We want the share of Ni replaced by Co at which Al4Ni3Pt (P4/mmm) has a volume per atom of 12.378 Å³, to within 0.020 Å³, and we find it with PBE calculations in VASP. Only 0, 33.3, 66.7 and 100 % are available as settings for the runs.

The search opens at 33.3 %, with a result of 12.654 Å³.

That lies above the target. To see which way to go, a second run is made at 100 %, and it gives 12.385 Å³. With this result inside the tolerance, the search is complete after two runs.